The degree of spin polarisation near the Fermi level of 14 crystals of three elements is calculated one by one with PBE in CP2K until one comes to 86 % within 3 %. All crystal structures are those relaxed with PBE+D3(BJ) before the present runs. For every candidate the mean atomic mass is available beforehand:

| candidate | structure | mean atomic mass (u) |
|---|---|---|
| VMoSe4 | P-6m2 | 77.13 |
| TaVSe4 | P-6m2 | 91.30 |
| VSnSe4 | P-3m1 | 80.92 |
| TaReSe4 | P-6m2 | 113.84 |
| VWS4 | R3m | 60.50 |
| VPtS4 | P2/m | 62.38 |
| VSnS4 | P2/m | 49.65 |
| NiRhCl6 | C2 | 46.79 |
| ReMoSe4 | P-6m2 | 99.67 |
| HfVSe4 | C2/m | 90.89 |
| TiTeS | P-6m2 | 69.18 |
| Li2VF6 | P-3m1 | 19.87 |
| VTeSe | P-6m2 | 85.84 |
| RuWO4 | P-6m2 | 58.15 |

The candidates are crystals of three elements. Earlier results for crystals of three elements indicate that a higher mean atomic mass mostly comes with a lower degree of spin polarisation near the Fermi level, and this guides which candidate is tried.

VPtS4 comes first and gives 68 %. This is too low, so a crystal with a lower mean atomic mass is next: NiRhCl6, with 46.79 u. It gives 87 %. With this result the crystal meets the target of 86 %, after two runs in all.